We want to find the pressure at which Si4Ge4SnC (R3m) has a volume per atom of 19.79 Å³, within 0.05 Å³. The runs are done with PBEsol in VASP. Keep in mind that calculations are available only at 0, 1, 2 and 4 GPa, so the answer has to be one of these settings.

The calculation at 0 GPa comes out at 20.27 Å³. So far the result is too high. Recall that pressure lowers the volume per atom. Following that, we try 2 GPa next and obtain 19.79 Å³. That is within the tolerance, which ends the search after two runs.